Adjusting biaxial strain in the (0001) plane to reach a set mean nearest-neighbour distance for ZrTa2C3 (P-3m1)

PBEsol calculations in Quantum ESPRESSO are used to find at which biaxial strain in the (0001) plane the mean nearest-neighbour distance of ZrTa2C3 (P-3m1) equals 2.270 Å, within 0.002 Å. Calculations can be carried out only at the following settings: 0, +1.2, +2.4 and +3.6 %.

A first run at +1.2 % yields 2.256 Å. It is known that stretching a crystal usually moves its atoms apart. With the current value too low, the search moves to +2.4 %, and the run returns 2.269 Å. The search is complete, since this value is within the tolerance.